**Effect of pressure on the density of Ge4Te3Se (C2/m)**

This section determines the pressure at which Ge4Te3Se (C2/m) has a density of 6.784 g/cm³, within 0.070 g/cm³, using r2SCAN in GPAW. For this search, the permitted settings are 0, 2, 4 and 8 GPa and no others.

With the first setting, 8 GPa, the value is 6.929 g/cm³. So far the value is too high. Since pressure raises the density, the next setting lies on the side that corrects this, and 4 GPa gives 6.583 g/cm³. The search ends without a match. Between 4 GPa and 8 GPa, which are neighbours among the available settings, the target of 6.784 g/cm³ is bracketed, yet both results miss the tolerance. The nearer one belongs to 8 GPa (6.929 g/cm³), and linear interpolation puts the target at about 6.3 GPa.